## Finding the share of S replaced by Te that gives Zn4SeS3 (Amm2) a chosen lattice parameter a

Here we search for the share of S replaced by Te that brings the lattice parameter a of Zn4SeS3 (Amm2) to 3.965 Å, to within 0.020 Å. Each trial is a calculation with PBEsol in VASP. Only 0, 33.3, 66.7 and 100 % are available as settings for the runs, and any answer must be chosen from among them.

At 66.7 %, the starting point of the search, the result is 4.099 Å.

This is too high, but from a single run we cannot yet tell which way to go, so we make a second run at 33.3 %. It gives 3.971 Å. With 3.971 Å at 33.3 %, we have reached the target of 3.965 Å. The search took two runs.